**Finding the strain along [110] under uniaxial stress that gives Al2CoCu (P4/mmm) a chosen Fermi velocity**

Which strain along [110] under uniaxial stress gives Al2CoCu (P4/mmm) a Fermi velocity of 4.53 ×10⁵ m/s, within 0.01 ×10⁵ m/s? To find out, we calculate the Fermi velocity with LDA in SIESTA at several settings. The choice is restricted to 0, +0.8, +1.6 and +2.4 %, since these are the only settings at which a run can be made.

Starting at 0 %, we find 4.61 ×10⁵ m/s.

Starting at an end of the range gave a value that was too high. That leaves a single direction to search in, and the next choice is +0.8 %. It yields 4.53 ×10⁵ m/s.

This result lies within the tolerance, which completes the search.